Transverse speed of sound across crystals that contain aluminium and the search for a target value

We want to find, among 8 crystals that contain aluminium, one with a transverse speed of sound of 3.57 km/s, give or take 0.08 km/s. I calculate the transverse speed of sound with MACE-MPA-0 in MACE for one candidate after the other.

For every candidate the mean atomic mass is already available, as shown in the following table.

| candidate | mean atomic mass (u) |
|---|---|
| ZnAlPSe (R3m) | 51 |
| Al3AsP2 (I-4m2) | 36 |
| AlCd2CuSe4 (I-4) | 79 |
| Ba3Al3SiGe2 (R32) | 74 |
| Ti2TaAlW4 (P4/mmm) | 130 |
| Hf4Al6CuAu (C2/m) | 95 |
| LiAl3 (I4/mmm) | 22 |
| Al3AsN2 (Cmc2_1) | 31 |

The choice was guided by earlier results for crystals that contain aluminium, where those with a higher mean atomic mass mostly had a lower transverse speed of sound.

1. Starting with Al3AsN2, the result was 3.95 km/s.
2. Too high, so the search moved to a higher mean atomic mass. The next candidate, ZnAlPSe with 51 u, gave 2.92 km/s.
3. The linear estimate from the last two results is a mean atomic mass of about 38 u. The remaining candidate nearest to that is Al3AsP2, at 36 u, and it gave 3.87 km/s.

The short version is that the search found nothing. Its guiding rule and the values we have so far point to a mean atomic mass between 36 u and 51 u for the crystal we are after. Among the candidates still untried, none has a value in that interval. Of everything we computed, Al3AsP2 was nearest, at 3.87 km/s.